### A target Young's modulus among crystals of space group Pmmm that contain tungsten

Using PBEsol in the unnamed plane-wave code, we work through 10 crystals of space group Pmmm that contain tungsten, one at a time, in search of a Young's modulus of 212 GPa within 10 GPa. The following table shows the formation energy of each candidate, taken from earlier calculations.

| candidate | formation energy (eV/atom) |
|---|---|
| VWB4 | -0.4753 |
| IrRuWMo | -0.1447 |
| AlIrWMo | -0.2593 |
| AgPtW3Mo3 | 0.1895 |
| Ta2NbAl12W | -0.2989 |
| CoNiW2 | 0.0183 |
| RhIrWMo | -0.2611 |
| Ta3AgPtW3 | 0.0528 |
| Nb3AgPtW3 | 0.0880 |
| PtIrWMo | -0.2949 |

Among crystals of space group Pmmm that contain tungsten, a higher formation energy mostly goes with a lower Young's modulus, according to earlier results. The search uses this to pick the next candidate.

1. Our first calculation, for Nb3AgPtW3, gives a Young's modulus of 168 GPa.
2. Since the result is too low, the next candidate has a lower formation energy. We choose CoNiW2 (0.0183 eV/atom) and obtain 347 GPa.
3. A straight line through the last two results puts the target at a formation energy of about 0.0709 eV/atom. Of the remaining candidates, Ta3AgPtW3 comes closest, with 0.0528 eV/atom, and gives 207 GPa.

The result matches the target within the tolerance, which identifies this crystal as the one sought.